# Tuning the lattice parameter a of Ga5InN6 (Cm) by share of Ga replaced by Al

This exercise finds the share of Ga replaced by Al giving Ga5InN6 (Cm) a lattice parameter a of 16.843 Å, within 0.020 Å. All runs are PBEsol calculations in VASP. The choice of settings is limited to 0, 20, 60, 80 and 100 %.

Starting at 100 % gives 16.590 Å.

The first result, taken at an end of the range, was too low. This leaves only one direction open. Running with 60 % gives 16.677 Å.

Still on the same side of the target, we go on to 0 %. This gives 16.894 Å.

A straight line through the last two runs reaches the target at about 14 %. The nearest available setting is 20 %, which gives 16.839 Å.

The deviation from the target of 16.843 Å is within the tolerance, so no further runs are needed.